Using HSE03 in VASP, runs at several settings of thickness of a film with (11-20) faces are made until the electron affinity of TiSiC2 (P3m1) lies within 0.03 eV of 2.97 eV. The crystal structures were relaxed beforehand with another method, PBE. At settings other than 4.9, 6.5, 8.1 and 9.7 Å, no runs are possible.

To begin, 8.1 Å is tried, giving 3.04 eV. Since the value is too high and a single run gives no direction, a second run follows at 9.7 Å, with 2.97 eV. That result is close enough to the target of 2.97 eV, and the search stops after two runs.